## Searching sulfur-doped crystals for a target substitution energy

We searched 11 sulfur-doped crystals for a substitution energy of 6.6 eV (tolerance 0.2 eV), calculating one candidate after another with r2SCAN in the unnamed code.

From earlier calculations, the candidates have the following distances to the site's neighbours:

```
candidate   crystal structure                     defect  mean distance to neighbours (Å)
Ti2N                 I4_1/amd  S-doped, cell of 30 atoms                           2.2477
Ca2SiO4                I4/mmm  S-doped, cell of 35 atoms                           2.1639
Ti6C5N                   C2/m  S-doped, cell of 36 atoms                           2.3265
Ga4CdSb4Se                R3m  S-doped, cell of 30 atoms                           2.5186
Ti5Ge3N              P6_3/mcm  S-doped, cell of 36 atoms                           2.3820
Cd3TeSe2                 P3m1  S-doped, cell of 54 atoms                           2.5941
LiNbO3                    R-3  S-doped, cell of 40 atoms                           2.4002
GaCuO2                 Pna2_1  S-doped, cell of 32 atoms                           2.1995
KCdSb                  P4/nmm  S-doped, cell of 24 atoms                           2.8918
SiC                       R3m  S-doped, cell of 70 atoms                           2.2067
SrCu4As2                 R-3m  S-doped, cell of 28 atoms                           2.4189
```

Going by earlier results for sulfur-doped crystals, candidates with a larger distance to the site's neighbours should mostly have a lower substitution energy, so the choice is made on that basis.

We began with S-doped Cd3TeSe2, which gives 0.0 eV. Too low. A smaller distance to the site's neighbours should help, so S-doped GaCuO2 (2.1995 Å) comes next, giving 1.7 eV. That is too low, so next is a crystal with a smaller distance to the site's neighbours: S-doped Ca2SiO4, at 2.1639 Å. It gives 6.5 eV. S-doped Ca2SiO4 meets the target with 6.5 eV, after three runs.